**Tuning the mean nearest-neighbour distance of Al5As4P (Imm2) through the share of As replaced by Sb**

The target for Al5As4P (Imm2) is a mean nearest-neighbour distance of 2.43 Å, within 0.01 Å. The setting to find is the share of As replaced by Sb, and PBEsol calculations in VASP 6.6.1 are used for it. Keep in mind that runs are restricted to 0, 25, 50, 75 and 100 %.

The search begins at 50 %, with a result of 2.47 Å. That is too high. One run alone does not tell which way to go, so the next is at 75 %. It gives 2.49 Å. That step went the wrong way, so the next run is on the other side, at 25 %. It gives 2.45 Å. That was the right way, though not far enough. A run further on, at 0 %, gives 2.42 Å. That matches 2.43 Å within the tolerance, so no more runs are needed. For exactly 2.43 Å, interpolation between the runs gives roughly 8.3 %.

Here are the runs from this text, listed in order.

| share replaced (%) | mean nearest-neighbour distance (Å) |
|---|---|
| 50 | 2.47 |
| 75 | 2.49 |
| 25 | 2.45 |
| 0 | 2.42 |